## Finding the pressure at which Al6C3N2 (R-3m) reached the mean nearest-neighbour distance we wanted

The question was at which pressure the mean nearest-neighbour distance of Al6C3N2 (R-3m) would reach 1.864 Å, within 0.002 Å, and we answered it with SCAN+rVV10 calculations in VASP 6.6.1. Only the settings 0, 3, 6 and 12 GPa are admissible for the calculations.

At 0 GPa, the starting point, the calculation gave 1.895 Å. Since pressure usually brings the atoms closer together, and our value was too high, we went to 3 GPa next. It came out at 1.886 Å.

Joining the last two results with a straight line pointed to about 10.3 GPa for the target. The run at 12 GPa, the nearest available setting, gave 1.863 Å. That fell inside the tolerance, and we were done after three runs.